# Crystals that contain gallium: crystal with a given minimum direct gap

Task: among 11 crystals that contain gallium, find one with a minimum direct gap of 1.470 eV (tolerance 0.050 eV). Method: revPBE+D3(BJ), in GPAW, one candidate per run.

Volume per atom of the candidates, from earlier calculations:

```json
[
  {"candidate": "Ga4SeS3", "structure": "P3m1", "volume per atom (Å³)": 21.91},
  {"candidate": "Ga2TeSe", "structure": "R3m", "volume per atom (Å³)": 26.40},
  {"candidate": "Ga4P3N", "structure": "P-4m2", "volume per atom (Å³)": 17.95},
  {"candidate": "GaInSe2", "structure": "R3m", "volume per atom (Å³)": 26.01},
  {"candidate": "Ga2SeS", "structure": "P-6m2", "volume per atom (Å³)": 22.48},
  {"candidate": "Al2GaSb3", "structure": "P3m1", "volume per atom (Å³)": 28.48},
  {"candidate": "Al2GaAs3", "structure": "P3m1", "volume per atom (Å³)": 22.59},
  {"candidate": "Ga2TeSe", "structure": "P-6m2", "volume per atom (Å³)": 26.56},
  {"candidate": "GaSb", "structure": "zinc blende", "volume per atom (Å³)": 28.35},
  {"candidate": "GaP", "structure": "wurtzite", "volume per atom (Å³)": 20.37},
  {"candidate": "Al2GaP3", "structure": "P3m1", "volume per atom (Å³)": 20.11}
]
```

Earlier results for crystals that contain gallium show that those with a larger volume per atom mostly have a smaller minimum direct gap. This guides the choice among the candidates.

First candidate: Al2GaP3, with a minimum direct gap of 2.314 eV. Too high. Next candidate, larger in volume per atom: GaInSe2 (26.01 Å³), with 0.422 eV. The linear estimate for the volume per atom is about 22.74 Å³, and of the remaining candidates Al2GaAs3 comes nearest, with 22.59 Å³. It gives 1.326 eV. Estimate (straight line, last two results): volume per atom of 22.05 Å³. Remaining candidate closest to it: Ga4SeS3, 21.91 Å³. Result: 1.388 eV. A straight line through the last two results puts the target at a volume per atom of about 21.01 Å³. Nearest among those left: GaP (20.37 Å³), which gives 1.470 eV. This meets the target of 1.470 eV, so the search ends with this crystal.